Finding the strain along [1-100] under uniaxial stress that gives Fe3Se2S (P-6m2) the wanted volume per atom

This part concerns Fe3Se2S (P-6m2). Using PBE calculations in VASP 6.6.1, I search for the strain along [1-100] under uniaxial stress at which its volume per atom is 14.89 Å³, give or take 0.02 Å³. For this question I am limited to the settings -2.4, -1.6, -0.8 and 0 %, and I cannot place runs between them.

My first calculation was at -0.8 %. The result is 15.14 Å³. The value so far was too high. Since stretching a crystal usually gives it more volume, I moved to -2.4 %, on the side this points to, and obtained 14.90 Å³. With that, the target of 14.89 Å³ is met within the tolerance, after two runs in total.